Finding the share of Ni replaced by Pd that gives Ni (fcc) a chosen Poisson's ratio

For Ni (fcc), the question is which share of Ni replaced by Pd brings the Poisson's ratio to 0.3624, within 0.0050. Runs with MEAM in LAMMPS settle it. Calculations are available only at the following settings: 0, 25, 50, 75 and 100 %.

At 50 %, the starting point, the result is 0.3426. The value is too low. Since one run alone does not show which way to go, we make a second at 75 %, which gives 0.3657. The result meets the target of 0.3624 within the tolerance, which ends the search after two runs.